For TaVS5 (I4mm), the lattice parameter c depends on the pressure. Using PBE in SIESTA, we search for the pressure that gives 10.025 Å, within 0.100 Å. Consider only 0, 1.5, 3, 4.5 and 6 GPa, since runs at any other setting are not possible here.

The first run, at 0 GPa, gives 11.008 Å.

The value so far is too high. Since pressure usually shortens the lattice parameters, the next setting is 1.5 GPa. It gives 10.684 Å.

A linear estimate based on the last two runs gives about 4.6 GPa. At 4.5 GPa, the nearest available setting, the result is 9.747 Å.

The line through the two most recent results meets the target at roughly 3.6 GPa. Rounded to an available setting, this is 3 GPa, giving 10.261 Å.

The target 10.025 Å is bracketed by the adjacent settings 3 GPa and 4.5 GPa, but no setting gives a result within the tolerance. Of the two, 3 GPa is closer, at 10.261 Å. A linear estimate places the target at about 3.7 GPa.